For Ni2Pd (Immm), the task is to find the share of Ni replaced by Pt at which the lattice parameter c comes to 7.924 Å, give or take 0.009 Å. The runs were done with MACE-MPA-0 in MACE 0.3.16. Keep in mind that we can only run the calculations at 0, 5.56, 10 and 25 %, so the answer has to be one of those settings.

I started at 25 %, which gives 8.105 Å. Starting at an extreme setting has a useful consequence here: the value was too high, so every remaining candidate lies on the same side. The next run used 5.56 % and returned 7.960 Å.

A linear estimate from the last two runs suggests 0.7 %. I ran the nearest available setting, 0 %, and got 7.919 Å. That is within the tolerance, so the search stops here.